# Finding a target longitudinal speed of sound among crystals that contain hafnium

This section describes a search among 10 crystals that contain hafnium for a longitudinal speed of sound of 6.21 km/s, allowing 0.05 km/s. Candidates are calculated one at a time with SevenNet-0 in SevenNet 0.13.0. Earlier calculations provide the mean nearest-neighbour distance of every candidate. These values are collected in the following table.

| candidate | structure | mean nearest-neighbour distance (Å) |
|---|---|---|
| ZrHf3WMoN6 | R3 | 2.22 |
| ZrHf3Al12 | Amm2 | 2.82 |
| BaSr2Hf3O9 | P4/mmm | 2.24 |
| ZrHf3O8 | Immm | 2.10 |
| HfV3CN3 | P4mm | 2.02 |
| Ba4Zr2Hf2S11O | I4/mmm | 2.59 |
| ErZrHf2 | Pmm2 | 3.18 |
| HfRuPb2O6 | C2/m | 2.14 |
| HfN | NiAs type | 2.27 |
| Hf2Ti3NbN6 | Cm | 2.15 |

To guide the choice, we rely on earlier results for crystals that contain hafnium: in these, a larger mean nearest-neighbour distance is mostly found together with a lower longitudinal speed of sound.

The first candidate is Hf2Ti3NbN6. Its longitudinal speed of sound is 6.83 km/s. Since the value is too high, we choose BaSr2Hf3O9, which has a larger mean nearest-neighbour distance of 2.24 Å. The calculation yields 6.21 km/s. This crystal therefore meets the target of 6.21 km/s within the tolerance, and the search ends after two runs.